## Reaching a target lattice parameter a in Li2Se (antifluorite) by varying the pressure

Goal: a lattice parameter a of 5.8283 Å for Li2Se (antifluorite), within 0.0200 Å, by choosing the pressure. Method: vdW-DF-cx, run in VASP. Only the settings 0, 2, 4, 6 and 8 GPa are open to us.

The starting point is 0 GPa. There the value is 6.0236 Å.

At this point the value is too high. A known fact helps here: pressure usually shortens the lattice parameters. It points the search toward 2 GPa. The value for 2 GPa is 5.9181 Å.

Fitting a straight line to the last two runs gives about 3.7 GPa. So the next run is at 4 GPa. It gives 5.8311 Å.

This meets the target within the tolerance. The search took three runs.